## Finding a crystal with the wanted band gap among crystals that contain zinc

I was looking for one among 10 crystals that contain zinc with a band gap of 0.870 eV, to within 0.100 eV. Each candidate was calculated in turn in Quantum ESPRESSO using r2SCAN. Before these runs, the structures had already been relaxed with PBEsol. Here is the mean atomic mass for each candidate, which was known beforehand.

| candidate | mean atomic mass (u) |
|---|---|
| MgZn2CdO4 (Amm2) | 41.4 |
| ZnS (NiAs type) | 48.7 |
| ZnCd2CuO4 (P3m1) | 52.2 |
| SrZnO2 (Pnma) | 46.2 |
| ZnAu (CsCl type) | 131.2 |
| ZnCuO2 (R3m) | 40.2 |
| Mg2Zn3O5 (R3m) | 32.5 |
| MgZnO2 (R3m) | 30.4 |
| ZnCdO2 (Cmmm) | 52.4 |
| MgZnO2 (R-3m) | 30.4 |

In earlier results for crystals that contain zinc, the band gap was mostly smaller when the mean atomic mass was higher, which I used to pick the next candidate.

First I calculated MgZn2CdO4. Its band gap was 1.136 eV. The result was above the target, so the next candidate needed a higher mean atomic mass. I chose ZnS (48.7 u), which gave 0.933 eV. The result was within the tolerance, so the search among the crystals ended here after two runs.